This search concerned the biaxial strain in the (001) plane needed for Na2Mg2CS (P4mm) to reach an in-plane stress of 1.24 GPa, within 0.10 GPa. The in-plane stress was calculated with PBEsol, using GPAW 26.7.0. Runs were possible at -1.5, -0.75, +0.75 and +1.5 % and at no intermediate or further settings.

The search began at +0.75 %, which gave 0.67 GPa.

The value so far was too low. Since more stretching needs more tensile stress, the next run used +1.5 %, which gave 1.28 GPa.

That value was close enough to 1.24 GPa, and no further runs were made. In total the search took two runs.

Between the runs, an interpolation gave about +1.451 % as the setting for exactly 1.24 GPa.